Here we search among 12 crystals of space group Amm2 that contain phosphorus for one with a maximum zone-centre phonon frequency without LO shift of 401 cm⁻¹, within 10 cm⁻¹. Each candidate is calculated in turn with PET-OMat-S in UPET 0.3.1. Before starting, we gather the volumes per atom of the candidates from earlier calculations, as shown in the table below.

```
candidate    volume per atom (Å³)
Na2Ta2P3Cl3                20.732
Ga4PN3                     13.888
Fe3CoNi2P3                 11.008
TaNbMoP3                   15.531
Al2Sb2AsP3                 25.429
TaWMo2P4                   14.887
TaReMoP3                   14.848
TaNb2P3                    16.119
Al4PN3                     12.868
TaNb5P6                    16.154
B4PN3                       7.376
Ga4As3P                    23.057
```

Within crystals of space group Amm2 that contain phosphorus, earlier results show the volumes per atom and maximum zone-centre phonon frequencies without LO shift mostly moving in opposite directions, with a larger volume per atom usually meaning a lower maximum zone-centre phonon frequency without LO shift. This is what guides our choice. Ga4PN3 goes first, with a maximum zone-centre phonon frequency without LO shift of 572 cm⁻¹. The result is above the target, so we pick a crystal with a larger volume per atom. TaNb5P6, at 16.154 Å³, gives 402 cm⁻¹. This is the crystal we were looking for, and the search ends here.